Matching a wanted longitudinal speed of sound among crystals that contain silicon

Which of 11 crystals that contain silicon has a longitudinal speed of sound of 12.47 km/s, give or take 0.10 km/s? To answer this, we calculate the longitudinal speed of sound of one candidate after another, using PET-OMat-S in UPET. Earlier calculations already give the mean nearest-neighbour distance for each candidate, as listed in the following table.

```
candidate              mean nearest-neighbour distance (Å)
Si3Ge2SnPb2C4 (P1)                                    2.08
Co2NiPtSi8 (P2/m)                                     2.33
MgZnSiGeN4 (P1)                                       1.86
TaNi6Si4 (P-6m2)                                      2.30
HfNiSi (half-Heusler)                                 2.50
AlFe6Si (R-3m)                                        2.41
Si3Ge (Cmcm)                                          2.39
Si3C5 (P-43m)                                         1.74
Zn3SiGe2C3S3 (P31c)                                   2.07
TiIrSi2 (Pmn2_1)                                      2.49
Si3Sb4 (P-43m)                                        2.65
```

Among crystals that contain silicon, earlier results show that the longitudinal speed of sound is mostly lower when the mean nearest-neighbour distance is larger, which gives us a sensible order in which to test the candidates.

The first candidate is HfNiSi, and the calculation gives 5.58 km/s. Too low. A crystal with a smaller mean nearest-neighbour distance should bring us closer, so we try Si3C5 with 1.74 Å, which gives 12.45 km/s. This crystal is therefore the one we were looking for, and the search ends here.